**Search of crystals of three elements for a given shear modulus**

Which of 10 crystals of three elements has a shear modulus of 33.9 GPa, within 2.0 GPa? Candidates are calculated one by one with PET-OMat-S in UPET 0.3.1.

Volume per atom of the candidates, from earlier calculations:

| candidate | volume per atom (Å³) |
|---|---|
| TiPdGe (half-Heusler) | 17.6 |
| In4NiAg (P4/mmm) | 22.5 |
| Y2Ga8Cu (P4/mmm) | 19.0 |
| VIn3O6 (R3) | 12.6 |
| Ni2AuSn (Heusler) | 14.8 |
| CoCuSn4 (P4/mmm) | 21.2 |
| LiCo2O4 (Imma) | 9.4 |
| Al3PN2 (Imm2) | 13.3 |
| MgHgS2 (P3m1) | 25.0 |
| CrMoB8 (C2/m) | 8.0 |

Guide for the selection: in earlier results for crystals of three elements, volumes per atom and shear moduli mostly move in opposite directions. The first crystal calculated is In4NiAg, with a shear modulus of 25.5 GPa. This lies below the target. A crystal with a smaller volume per atom is tried next: CoCuSn4, at 21.2 Å³. The result is 23.5 GPa. The result for CoCuSn4 moved away from the target, against the rule of thumb. Volume per atom is not all that counts. Result too low. Next candidate Y2Ga8Cu, volume per atom 19.0 Å³, smaller than before. Result 32.9 GPa. Match found after three runs: this is the crystal that was sought.